## Finding the biaxial strain in the (001) plane that gives CoNi3Pd2 (Amm2) the volume per atom we want

At what biaxial strain in the (001) plane does the volume per atom of CoNi3Pd2 (Amm2) reach 12.274 Å³, to within 0.020 Å³? In this example we answer that question with PBE calculations in VASP. Each calculation has to use one of the settings listed here: -3.6, -2.4, -1.2 and 0 %.

A first run at 0 % returns 12.495 Å³. So far the value is too high. Since stretching a crystal usually gives it more volume, the next setting to try is -2.4 %, which gives 12.283 Å³. This lies within the tolerance, so the search is finished after two runs.